**The product of resistivity and mean free path of crystals of space group I4/mmm that contain molybdenum and the search for a specified value**

This search examines 9 crystals of space group I4/mmm that contain molybdenum for a product of resistivity and mean free path of 7.2 ×10⁻¹⁶ Ω m², with a tolerance of 0.1 ×10⁻¹⁶ Ω m². Each candidate is calculated individually with PBEsol, using the unnamed plane-wave code.

The candidates and their Fermi velocity, as known from earlier calculations, are given in the table below.

| candidate | mean Fermi velocity (×10⁵ m/s) |
|---|---|
| Pd3Mo | 3.757 |
| VMo2 | 6.936 |
| Pt2Mo | 2.332 |
| TiAl2Mo | 4.606 |
| TiMo2 | 5.010 |
| Pt3Mo | 4.266 |
| NbMo2 | 7.587 |
| W2Mo | 7.431 |
| WMo2 | 7.257 |

For crystals of space group I4/mmm that contain molybdenum, earlier results indicate that the product of resistivity and mean free path is mostly smaller where the Fermi velocity is higher. This trend is used to choose the next candidate.

The first calculation, for TiAl2Mo, gives 10.4 ×10⁻¹⁶ Ω m². This is too high, so a crystal with a higher Fermi velocity is taken next. The choice is TiMo2, with a Fermi velocity of 5.010 ×10⁵ m/s, and it gives 7.4 ×10⁻¹⁶ Ω m². Since the result is too high, the search moves to a higher Fermi velocity. The candidate VMo2, whose Fermi velocity is 6.936 ×10⁵ m/s, gives 7.3 ×10⁻¹⁶ Ω m². Accordingly, this is the crystal sought, and the search is concluded.